The task was to find a crystal with a minimum direct gap of 1.118 eV, within 0.100 eV, among 10 crystals of space group I4/mmm that contain oxygen. Calculations used PBEsol in VASP, one crystal after another.

Earlier work had computed the formation energy for all candidates. The values follow.

| candidate | formation energy (eV/atom) |
|---|---|
| K2Na2Br2O | −1.45 |
| Cs2Rb2Br2O | −1.48 |
| Ba2SiO4 | −2.84 |
| CsLi2CuO2 | −1.25 |
| Tl2Pb3O5F2 | −1.09 |
| Sr2SiO4 | −2.97 |
| Ba2Ca3As2O2 | −1.84 |
| Li2MgNb2O7 | −2.51 |
| Ca2SiO4 | −3.06 |
| Mg4CdO5 | −2.40 |

Among crystals of space group I4/mmm that contain oxygen, a higher formation energy had mostly gone with a smaller minimum direct gap in earlier results. We used this to choose. Mg4CdO5 was calculated first. The minimum direct gap was 2.799 eV. That was too high. So a crystal with a higher formation energy came next: Cs2Rb2Br2O, with −1.48 eV/atom. It gave 0.344 eV. A linear estimate placed the target at a formation energy of about −1.77 eV/atom. Among the remaining crystals, Ba2Ca3As2O2 was closest at −1.84 eV/atom. It came out at 1.093 eV. With 1.093 eV, Ba2Ca3As2O2 was close enough to 1.118 eV. The search used three runs.